Calculations with PBE+D3(BJ), run in GPAW 26.7.0, are made one candidate at a time to find which of 13 crystals that contain magnesium reaches an effective hole mass of 0.448 mₑ, within 0.060 mₑ. Earlier calculations give the band gap for every candidate, as shown in the table.

| candidate | structure | band gap (eV) |
|---|---|---|
| MgCdCl4 | C2/m | 3.92 |
| MgCd2Sn3O6 | P4mm | 0.43 |
| MgSnO2 | P4mm | 1.47 |
| BaMg2As2 | P-3m1 | 1.04 |
| MgSn5O6 | P4mm | 0.46 |
| Mg2ZnCl6 | C2/m | 4.59 |
| Mg2SnPbO4 | I4mm | 1.38 |
| BaMg2Sb2 | P-3m1 | 0.82 |
| MgCdSeS | P3m1 | 1.29 |
| MgSnO2 | Amm2 | 0.59 |
| Mg2PbI3Br3 | Pm | 2.35 |
| MgCdTe2 | P3m1 | 1.42 |
| Mg2PbIBr5 | Pm | 2.74 |

Earlier results indicate that, for crystals that contain magnesium, the effective hole mass is mostly larger where the band gap is larger. The choice of candidates follows this pattern. The search begins with BaMg2Sb2. Its effective hole mass is 0.233 mₑ. Too low. A larger band gap should help, so MgCdSeS (1.29 eV) comes next and yields 0.410 mₑ. That matches the target of 0.448 mₑ, so this is the crystal that was sought.